# Tuning the elastic constant C11 of BaMoO4 (I4_1/a) by pressure

This section locates, by PBEsol calculations in VASP, the pressure for which the elastic constant C11 of BaMoO4 (I4_1/a) equals 119.95 GPa within 3.00 GPa. Calculations are available only at 0, 3, 6 and 12 GPa.

A first run at 0 GPa returns 97.40 GPa.

Because the first run, at the end of the range, produced a value below the target, the search continued on the only side left. The run at 6 GPa gave 129.18 GPa.

The linear estimate from the last two runs places the target near 4.3 GPa. We run at 3 GPa, the closest available setting, and obtain 114.16 GPa.

The target of 119.95 GPa lies between the results for 3 GPa and 6 GPa, which are neighbouring settings, but neither is within the tolerance. The closer one is 3 GPa, with 114.16 GPa. Linear interpolation between the two reaches the target at about 4.2 GPa.

For reference, the table gives all runs in the sequence in which they were performed.

```
pressure (GPa),C11 (GPa)
0,97.40
6,129.18
3,114.16
```